**Search among crystals of four elements for a wanted effective electron mass**

Among 14 crystals of four elements, we looked for a crystal with an effective electron mass of 1.27 mₑ, within 0.05 mₑ. Each candidate was calculated separately with PBEsol in ABINIT. We started from the band gap of the candidates, which earlier calculations had already provided, as given below.

| candidate | structure | band gap (eV) |
|---|---|---|
| BaZr2SnO6 | Amm2 | 3.10 |
| BaMg2BiAs | C2/m | 0.63 |
| Al2Ga3InP6 | R3 | 1.28 |
| LaYAl2O6 | R32 | 4.53 |
| TiPbBi2O6 | R3 | 2.05 |
| AlGaBN3 | P3m1 | 2.71 |
| Al2InSbAs2 | I-4m2 | 0.63 |
| Zn2HgSe2S | I-4m2 | 0.37 |
| ScInAg2O4 | P-3m1 | 0.77 |
| TiAg4Se2S2 | Fmm2 | 1.03 |
| AlGa3B2N6 | Cm | 2.79 |
| LuYAl2O6 | R3 | 4.13 |
| SrW2PbO8 | I-4 | 3.54 |
| RbScHf2O6 | P4/mmm | 1.62 |

Among crystals of four elements, earlier results indicated that the effective electron mass was mostly larger where the band gap was larger. The search was guided by this.

First, TiAg4Se2S2 was calculated, giving an effective electron mass of 0.71 mₑ. That was too low, so a crystal with a larger band gap came next: AlGa3B2N6, whose band gap was 2.79 eV. It gave 0.39 mₑ. AlGa3B2N6 did not follow the rule of thumb, and its result ended further from the target. The band gap therefore did not fully decide the outcome, and we carried on. With the result too low, we chose LaYAl2O6, whose band gap of 4.53 eV was larger. Its calculation gave 1.30 mₑ. This was the crystal we had been looking for, and the search ended there.